This workflow searches 11 crystals of space group Cm that contain sulfur for a mean nearest-neighbour distance of 2.416 Å, accepting results within 0.010 Å. Each candidate is calculated in turn with r2SCAN+rVV10 in VASP.

Below, the candidates are listed together with their mean atomic mass, which is known beforehand.

| candidate | mean atomic mass (u) |
|---|---|
| Bi3SbTe2Se2S2 | 122.6 |
| Mg2ZnCdSeS3 | 50.2 |
| Sn2Se3S | 84.4 |
| NbWMoS6 | 62.8 |
| TiSn2Se2S4 | 63.5 |
| ZnPb3Se2S2 | 113.6 |
| W4Se7S | 110.0 |
| ZrSn2Se3S3 | 73.5 |
| TiSn2Se3S3 | 68.7 |
| HfSn2Se3S3 | 83.2 |
| MoSn2Se3S3 | 74.1 |

Earlier results for crystals of space group Cm that contain sulfur show that those with a higher mean atomic mass mostly have a larger mean nearest-neighbour distance, and this guides the choice of the next candidate. The calculation for ZnPb3Se2S2, the first candidate, yields a mean nearest-neighbour distance of 2.567 Å. Too high. The next choice is Sn2Se3S, whose mean atomic mass of 84.4 u is lower, and it yields 2.653 Å. Unexpectedly, Sn2Se3S moves the result away from the target, indicating that more than the mean atomic mass is at work. Further candidates are therefore calculated. As the value exceeds the target, a crystal with a lower mean atomic mass is chosen next. This is Mg2ZnCdSeS3, at 50.2 u, and the result is 2.411 Å. The search stops at Mg2ZnCdSeS3, which gives 2.411 Å and so meets the target of 2.416 Å after three runs.